There are 10 crystals that contain nitrogen to choose from. We want one with a density of 9.071 g/cm³, give or take 0.200 g/cm³. We calculate one candidate at a time with MACE-MPA-0 in MACE. The table below gives the known mean atomic mass of every candidate.

| candidate | structure | mean atomic mass (u) |
|---|---|---|
| Sc4GaN5 | R-3m | 32 |
| Al2InSbN2 | Imm2 | 53 |
| Al2Ga3InN6 | Cm | 38 |
| Zr4C3N | R-3m | 52 |
| Zr2HfTi3N6 | Cm | 49 |
| Al8SbAs4PN2 | Fmm2 | 44 |
| TaNb6N7 | R-3 | 60 |
| ZrHfVN3 | Imm2 | 60 |
| ZnCuN | half-Heusler | 48 |
| GaGeN2 | P6_3/mmc | 43 |

The choice was guided by earlier results for crystals that contain nitrogen. In that group, those with a higher mean atomic mass mostly have a higher density.

First we calculate Al8SbAs4PN2. It gives 3.684 g/cm³. This is too low. So we pick a crystal with a higher mean atomic mass: TaNb6N7, with 60 u. It gives 8.889 g/cm³. This result is within the tolerance, so the search is over. This is the crystal we wanted.